### Searching crystals that contain aluminium for a wanted formation energy

Among 14 crystals that contain aluminium, we looked for one with a formation energy of −0.2930 eV/atom, within 0.0300 eV/atom. The formation energy was calculated with r2SCAN in the unnamed code, candidate by candidate.

The table shows the volume per atom of the candidates, as found in earlier calculations.

```
candidate      structure  volume per atom (Å³)
Al2RhIr             P3m1                  14.4
NbAlN2              P3m1                  12.0
Al3Mo4            P6/mmm                  14.9
AlIn7N8               Cm                  14.8
NbAlWC            P6_3mc                  13.8
Al4CoNi2Ir          Pmmm                  12.1
TaAl5                R32                  15.9
Al5In2Sb3AsP3         Cm                  25.7
AlIn2Sb2As          Imm2                  30.7
Al5As2P3            Imm2                  21.4
TaAlO4          I4_1/amd                  10.6
Al3Ni2Au3           P4mm                  14.5
Al5Ni2PtRu2       P4/mmm                  12.9
Ti2AlMo           P4/mmm                  16.0
```

For crystals that contain aluminium, earlier data linked volume per atom and formation energy. A larger volume per atom mostly came with a higher formation energy. That guided which candidate we tried.

The first candidate was TaAlO4. Its formation energy came out as −3.1078 eV/atom.

The value fell short, so we moved to a larger volume per atom. AlIn2Sb2As, at 30.7 Å³, gave −0.3018 eV/atom.

That result lay within the tolerance. This was the crystal looked for, found after two runs.